**Finding the biaxial strain in the (100) plane that gives Sn8Te7S (Pmmm) a desired density**

At which biaxial strain in the (100) plane does the density of Sn8Te7S (Pmmm) come to 6.60 g/cm³, within 0.01 g/cm³? We settle this by calculations with PBEsol in GPAW 26.7.0. Calculations are available only at the following settings: -3, -2, -1 and 0 %.

Starting at 0 %, the result is 6.51 g/cm³. With the result too low, we can rely on a simple physical fact: stretching a crystal usually lowers its density. The setting that this suggests next is −2 %, and it gives 6.68 g/cm³.

From a linear estimate based on the last two runs, the target should be reached near −1.1 %. The closest setting we can use is −1 %, and it yields 6.59 g/cm³. This is within the tolerance, so the search ends here after three runs.